We search 11 crystals of space group P3m1 that contain selenium for a density of 6.42 g/cm³, within 0.10 g/cm³, with one PET-MAD-S 1.6 calculation in UPET per candidate. Each candidate's mean atomic mass, already known, is listed in the table.

| candidate | mean atomic mass (u) |
|---|---|
| MgSnPbSe3 | 98 |
| SnPbSeS | 109 |
| Zn3HgTe2Se2 | 101 |
| MgHg7Se2S6 | 111 |
| MgZn7Se2S6 | 52 |
| MgZnSeS | 50 |
| Zn4Hg2Te3Se3 | 107 |
| Zn5CdTe5Se | 96 |
| Mg2SeS | 40 |
| MgZn4Cd3Se8 | 78 |
| MgCd7Se2S6 | 73 |

The choice uses the trend found earlier for crystals of space group P3m1 that contain selenium: a higher mean atomic mass mostly comes with a higher density.

For the first candidate, MgHg7Se2S6, the density is 6.95 g/cm³. The value exceeds the target, so MgSnPbSe3, with a lower mean atomic mass of 98 u, comes next and gives 6.29 g/cm³. From the last two results, a straight line suggests a mean atomic mass of about 101 u. Zn3HgTe2Se2, with 101 u, is nearest among the rest and gives 6.17 g/cm³. Contrary to the rule of thumb, the result moved away from the target with Zn3HgTe2Se2. Factors other than the mean atomic mass play a role, and we go on. A higher mean atomic mass should raise the result, so Zn4Hg2Te3Se3 (107 u) is calculated next, giving 6.39 g/cm³. The search therefore ends here, with this crystal as the one sought.